Calculations with PBE+D3(BJ) in VASP are used to locate the biaxial strain in the (0001) plane at which GaSe (P6_3/mmc) has a density of 4.946 g/cm³, within 0.010 g/cm³. Calculations are available only at 0, +0.8, +1.6 and +2.4 %.

The initial run is made at 0 % and gives 5.033 g/cm³. So far the value is too high. It is known that stretching a crystal usually lowers its density. The next run accordingly used +1.6 % and obtained 4.921 g/cm³. Since the results at 0 % and +1.6 % bracket the target, +0.8 % is chosen next. The value there is 4.976 g/cm³. Between +0.8 % and +1.6 % no further setting is available, and neither of their results lies within the tolerance of the target value. The target, 4.946 g/cm³, would be reached at about +1.24 % on a straight line between them. The closest result is that of +1.6 %, 4.921 g/cm³.